The goal is a density of 2.486 g/cm³, within 0.007 g/cm³, for AlB3N4 (Imm2), and the setting we vary is the pressure. All runs use PBE+D3(BJ) in VASP. The calculations can only be carried out at 0, 0.5, 1, 1.5 and 2 GPa, so the answer has to come from among these settings.

At 1.5 GPa, the first calculation yields 2.534 g/cm³. Our current value is too high. Physics points the way here: pressure raises the density. Following that, we moved to 1 GPa and obtained 2.504 g/cm³. Drawing a straight line through the last two results puts the target near 0.70 GPa, so we run at 0.5 GPa, the closest setting available, and get 2.471 g/cm³. The target of 2.486 g/cm³ lies between the results for 0.5 GPa and 1 GPa, two neighbouring settings, and neither is close enough to count. The search therefore ends with 0.5 GPa as the closest setting, at 2.471 g/cm³. Linear interpolation between the two results suggests the target would be reached at about 0.73 GPa.